# Finding the biaxial strain in the (001) plane that gives NbCu3Se2S2 (Cmm2) the wanted volume per atom

I want to find the biaxial strain in the (001) plane at which NbCu3Se2S2 (Cmm2) has a volume per atom of 21.313 Å³, to within 0.040 Å³. The runs use r2SCAN in VASP 6.6.1. The calculations can be set up at -1, -0.5, 0, +0.5 and +1 %, and at no other settings.

The first run, at 0 %, gives 21.638 Å³.
The value so far is too high. Since stretching a crystal usually gives it more volume, the next run moves to −1 %, which gives 21.286 Å³.
This meets the target of 21.313 Å³ within the tolerance, which ends the search.
By interpolation, the value would be exactly 21.313 Å³ near −0.923 %.